Screening crystals of three elements by effective electron mass

The goal here is to find, among 11 crystals of three elements, a crystal with an effective electron mass of 0.263 mₑ, within 0.020 mₑ. Each candidate is calculated separately with PBE+D3 in CP2K 2026.2. Note the two steps: the structures were relaxed with r2SCAN, and the properties were calculated afterwards with a different method.

For each candidate we already have the band gap from previous calculations:

| candidate | band gap (eV) |
|---|---|
| Zn3SeS2 (R3) | 1.8 |
| SiSn3O8 (P2) | 1.7 |
| Cd2HF3 (Pn-3m) | 2.8 |
| LaHO2 (P2_1/m) | 4.1 |
| SiGeO4 (P2_1/c) | 3.0 |
| Cd4H5F3 (P-43m) | 0.8 |
| InAlN2 (Cm) | 1.3 |
| Mg3SeS2 (R3) | 3.0 |
| SnSiO4 (Pnc2) | 2.5 |
| Cd4Te3Se (I-42m) | 0.6 |
| CsRbO2 (Imm2) | 1.8 |

Earlier results for crystals of three elements show that those with a larger band gap mostly have a larger effective electron mass. We use this to guide the choice of the next candidate.

We begin with LaHO2. Its effective electron mass comes out as 0.498 mₑ. The value lies above the target. We therefore choose a crystal with a smaller band gap, namely SiGeO4 (3.0 eV), which gives 0.358 mₑ. From a linear estimate, a band gap of about 2.3 eV should hit the target. Of the remaining crystals, SnSiO4 is closest at 2.5 eV, and its result is 0.273 mₑ. With a result this close to 0.263 mₑ, this crystal is the answer, found after three runs.